Target: a lattice parameter c of 8.48 Å within 0.01 Å for NbAl3 (I4/mmm). Variable: pressure. Calculations: r2SCAN, the unnamed code. Only the settings 0, 5, 10 and 15 GPa are available for calculation.

First run, at 0 GPa: 8.58 Å. The value is too high. Given that pressure usually shortens the lattice parameters, the appropriate next setting is 10 GPa. The run with 10 GPa gives 8.39 Å.

The linear estimate is about 5.3 GPa, and the nearest setting available is 5 GPa. It gives 8.47 Å. The result lies within the tolerance around the target 8.48 Å. The search stops after three runs.